Share of Sn replaced by Hf needed for a chosen mean nearest-neighbour distance in SnSeS (single layer)

The mean nearest-neighbour distance of SnSeS (single layer) should come to 2.5744 Å, within 0.0020 Å. I search over the share of Sn replaced by Hf, with PBEsol in VASP 6.6.1. I can only run the calculation at 0, 33.3, 66.7 and 100 %.

The first run, at 0 %, gives 2.6113 Å. I started at one end of the available settings and the value was too high. Every remaining setting lies on one side. With 66.7 % the value is 2.5743 Å. This is close enough to 2.5744 Å. The search ends after two runs.